## Pressure as a control on the density of TiSnN2 (R-3m)

Using PBEsol in Quantum ESPRESSO, we look for the pressure that brings the density of TiSnN2 (R-3m) to 6.73 g/cm³, within 0.03 g/cm³. We treat the settings as a discrete list: 0, 5, 10 and 15 GPa. A run at any value outside this list is not possible.

Our first setting is 15 GPa. It gives 7.25 g/cm³. The last value is too high, and pressure raises the density. So we step to 10 GPa, where the calculation returns 7.08 g/cm³.

We fit a straight line to the last two runs and read off about -0.3 GPa. The run at 0 GPa, nearest to that, gives 6.71 g/cm³. We are now within the tolerance, so no further run is needed. The search takes three runs in total.